At what biaxial strain in the (001) plane does the in-plane stress of Fe6SiGe (P4/mmm) reach -3.1 GPa, within 0.5 GPa? Calculations with PBE in GPAW are used to answer this. The available settings are limited to -2, -1, +1 and +2 %.

A first calculation at -1 % gives -1.8 GPa. The value so far is too high. Since more stretching needs more tensile stress, the next setting is -2 %, which gives -4.3 GPa. Between the adjacent settings -2 % and -1 % the result crosses -3.1 GPa, but neither run is within the tolerance. Of the two, -2 % comes closest with -4.3 GPa. Interpolating linearly, the target would be reached near -1.5 %.